## Finding a target volume per atom for Co3Pd2PtO6 (C2/m) by varying the biaxial strain in the (010) plane

We want to find the biaxial strain in the (010) plane at which Co3Pd2PtO6 (C2/m) has a volume per atom of 10.26 Å³, allowing 0.01 Å³ either way. Each run is a calculation with PBEsol in the unnamed code. Runs are available at -0.75, 0, +0.75 and +1.5 % and at no other settings.

We start at 0 % and get 10.08 Å³. It helps to recall that stretching a crystal usually gives it more volume. With the value too low, this points us toward +1.5 %, which gives 10.26 Å³. This is close enough: +1.5 % gives 10.26 Å³, so the target of 10.26 Å³ is met after two runs.